Adjusting the biaxial strain in the (010) plane to reach a wanted minimum direct gap in W2MoO9 (Cmmm)

The minimum direct gap of W2MoO9 (Cmmm) depends on the biaxial strain in the (010) plane. We look for the biaxial strain in the (010) plane at which it equals 0.90 eV, within 0.01 eV. All runs use PBEsol in GPAW. Only the settings 0, +1, +2 and +3 % are available for the calculations.

A first calculation at 0 % yields 0.96 eV.

The first setting lies at the end of the range. Its value is too high. So the search continues on the one side that is left, with +2 %. This gives 0.90 eV. The result agrees with the target 0.90 eV within the tolerance. We stop after two runs.